### Finding the pressure at which Sr2CeSnO6 (P4/mmm) reaches a given mean nearest-neighbour distance

At what pressure does the mean nearest-neighbour distance of Sr2CeSnO6 (P4/mmm) reach 2.230 Å, within 0.002 Å? To be settled by PET-OMat-S+D3(BJ) calculations in UPET. Possible settings for the runs: 0, 3, 6 and 9 GPa only.

The first calculation, at 0 GPa, comes out at 2.261 Å.

3 GPa next, because the value is too high and pressure usually brings the atoms closer together. Result: 2.245 Å.

From a linear estimate the target lies at about 5.8 GPa. The run at 6 GPa, as near as is available, gives 2.230 Å.

Result at 6 GPa is 2.230 Å, which is within tolerance. Stopping here, three runs in all.